Which of 16 crystals that contain titanium has a volume per atom of 10.65 Å³, within 0.60 Å³? Candidates are calculated one by one, using r2SCAN+D3(BJ) in the unnamed plane-wave code.

The mean atomic mass of each candidate is already known and is listed below.

| candidate | structure | mean atomic mass (u) |
|---|---|---|
| ZrTiSe2S2 | P2_1/m | 60 |
| TiGeO4 | P6_3mc | 31 |
| TiSn2Te2S4 | C2/m | 74 |
| Sc4Ti3O12 | R-3 | 27 |
| BaTiO3 | P4mm | 47 |
| BaTiF6 | R-3m | 37 |
| KTi2BiO6 | C2/m | 44 |
| Ti3CN2 | P-3m1 | 31 |
| TiGeO4 | Cmmm | 31 |
| TiVW2Te3S5 | Cm | 84 |
| TiTaSe4 | P-6m2 | 91 |
| LaTi2AuO6 | P4/mmm | 53 |
| Y3Ti3Al2C2 | P4mm | 49 |
| Hf3TiO8 | Pmm2 | 59 |
| TiMoTe2Se2 | P3m1 | 93 |
| Ti2CuAg | P4mm | 67 |

Among crystals that contain titanium, a higher mean atomic mass has generally gone with a larger volume per atom in earlier results, and the search is steered accordingly.

Starting with TiGeO4 (P6_3mc), the volume per atom comes out at 22.46 Å³.

Since the value is too high, the search moves to a lower mean atomic mass and takes Sc4Ti3O12 (27 u), which yields 10.53 Å³.

That identifies the crystal sought. The search is complete after two runs.